### Searching over the strain along [110] under uniaxial stress for a wanted mean nearest-neighbour distance in ZrHfO4 (P-4m2)

We look for the strain along [110] under uniaxial stress that brings the mean nearest-neighbour distance of ZrHfO4 (P-4m2) to 2.073 Å (tolerance 0.001 Å), calculating with PBEsol in VASP 6.6.1. The choice is limited to 0, +1, +2 and +3 %. Settings in between can't be run.

A first run at +1 % comes out at 2.070 Å. We are too low at the moment. Since stretching a crystal usually moves its atoms apart, +3 % is the sensible next step. It comes out at 2.076 Å. The last two runs, joined by a straight line, point to about +2.0 %. So the next run is at +2 %, the nearest setting available, and it gives 2.073 Å. This meets the target, and we stop.